## Search for a given minimum direct gap among crystals of space group Cc

The question addressed here is which of 10 crystals of space group Cc has a minimum direct gap of 0.571 eV, within 0.090 eV. The minimum direct gap is calculated for one candidate at a time with PBE in VASP 6.6.1. Earlier calculations provide the mean nearest-neighbour distance of each candidate, as listed in the following table.

| candidate | mean nearest-neighbour distance (Å) |
|---|---|
| Al2Se3 | 2.39 |
| Si5GeP8 | 2.26 |
| ScAlO3 | 1.82 |
| SnO2 | 1.96 |
| AsPO5 | 1.59 |
| NbAsO5 | 1.81 |
| NbSbO5 | 1.92 |
| GaSbTe3 | 2.71 |
| Si2Ge3Sn | 2.46 |
| NbBiO5 | 1.97 |

The choice of candidates rests on earlier findings for crystals of space group Cc, according to which their mean nearest-neighbour distances and minimum direct gaps mostly vary in opposite directions. Starting with NbBiO5, the calculated minimum direct gap amounts to 0.688 eV. Since the value exceeds the target, the search turns to a crystal with a larger mean nearest-neighbour distance, namely Si5GeP8 (2.26 Å). The result is 0.567 eV. With this value the search is complete, as this crystal meets the requirement.